**Reaching a set refractive index in PbTiO3 (P4mm) by changing the biaxial strain in the (001) plane**

For PbTiO3 (P4mm), which biaxial strain in the (001) plane brings the refractive index to 2.57, within 0.01? We calculate it with PBEsol, using the unnamed code. Only -2, -1, 0, +1 and +2 % are possible settings for a run here.

The first run, at 0 %, gives 2.65. Too high, and with a single point the direction is unclear. A second run at +2 % gives 2.72. Fit a straight line to the last two results and the target lands at roughly -2.3 %. At -2 %, the nearest setting, we get 2.57. The result matches 2.57 within the tolerance, which ends the search after three runs.